We want the biaxial strain in the (001) plane that brings the volume per atom of GaSb (zinc blende) to 29.40 Å³, with a tolerance of 0.08 Å³. To find it, we run calculations with PBE+D3 in VASP 6.6.1 at several settings. The available settings are limited to -2.4, -1.2, 0, +1.2 and +2.4 %.

The first run, at +1.2 %, gives 29.72 Å³.

The value so far is too high. Since stretching a crystal usually gives it more volume, the next setting should be 0 %. It gives 29.35 Å³.

That is close enough to the target of 29.40 Å³, and we can stop.